One at a time, 10 crystals that contain hydrogen are calculated with r2SCAN in Quantum ESPRESSO 7.5 until one has a minimum direct gap of 5.2 eV, within 0.2 eV. The structures used here were relaxed in advance at the PBE level. The candidates, with their known mean atomic mass:

| candidate | structure | mean atomic mass (u) |
|---|---|---|
| H4NF | P6_3mc | 6.2 |
| NaHO | Cmcm | 13.3 |
| TaHO2 | P4/mmm | 53.5 |
| PH4F | P6_3mc | 9.0 |
| RbKH2 | P4/mmm | 31.6 |
| SrReH9 | P6_3/mmc | 25.7 |
| Li2HIO | Pnma | 31.6 |
| LiAgH2 | Pmn2_1 | 29.2 |
| MgH2 | rutile | 8.8 |
| CsH | CsCl type | 67.0 |

In earlier results for crystals that contain hydrogen, the minimum direct gap was mostly smaller where the mean atomic mass was higher. This rule, limited to crystals that contain hydrogen, informs the selection.

1. Starting with H4NF, the result is 6.8 eV.
2. That is too high, so next comes a crystal with a higher mean atomic mass: LiAgH2, at 29.2 u. It gives 2.4 eV.
3. Joining the last two points with a straight line gives a mean atomic mass near 14.6 u. NaHO, with 13.3 u, is nearest among the rest and gives 3.4 eV.
4. That is too low, so next comes a crystal with a lower mean atomic mass: MgH2, at 8.8 u. It gives 5.2 eV.

Having found the crystal that meets the target, the search stops after four runs.